### Adjusting biaxial strain in the (11-20) plane in MgCdSn2O6 (R3) until the effective hole mass matches the target

Question for this entry: at which biaxial strain in the (11-20) plane does the effective hole mass of MgCdSn2O6 (R3) come to 2.36 mₑ (within 0.01 mₑ)? I answer it with PBE runs in VASP. For this, I am restricted to runs at -2.4, -1.2, 0 and +1.2 %.

At 0 % the result is 2.31 mₑ. The value is below the target. To find out which way to move, I ran -2.4 %, which gives 2.20 mₑ. The linear estimate from the last two runs is about +1.1 %. I used +1.2 %, the closest setting, and got 2.36 mₑ. That matches 2.36 mₑ within tolerance. Done.